One of 9 crystals of space group P3m1 that contain silicon is wanted whose maximum zone-centre phonon frequency without LO shift is 347.96 cm⁻¹ within 30.00 cm⁻¹. The maximum zone-centre phonon frequency without LO shift comes from MACE-MPA-0 runs in MACE, one crystal per run. Already available for every candidate is its mean atomic mass:

| candidate | mean atomic mass (u) |
|---|---|
| CdSiCO | 42 |
| CoNi2Ir3Si3 | 93 |
| CdSiTeC | 70 |
| ZrSi4Ge2C3 | 38 |
| SiGeSn2O8 | 39 |
| Ca4AlGa3Si4H4 | 32 |
| TiPd6Si3Ge3 | 76 |
| Ti2TaSiC2 | 55 |
| Si6GeSn2C7 | 35 |

The mean atomic mass serves as a guide here, since earlier results for crystals of space group P3m1 that contain silicon show that a higher mean atomic mass mostly comes with a lower maximum zone-centre phonon frequency without LO shift.

First run: ZrSi4Ge2C3, giving 799.43 cm⁻¹. Above the target. Next is CdSiTeC, whose mean atomic mass is higher at 70 u, with a result of 650.14 cm⁻¹. Too high, so next comes a crystal with a higher mean atomic mass: CoNi2Ir3Si3, at 93 u. It gives 366.82 cm⁻¹. It meets the target 347.96 cm⁻¹, and the search ends with this crystal.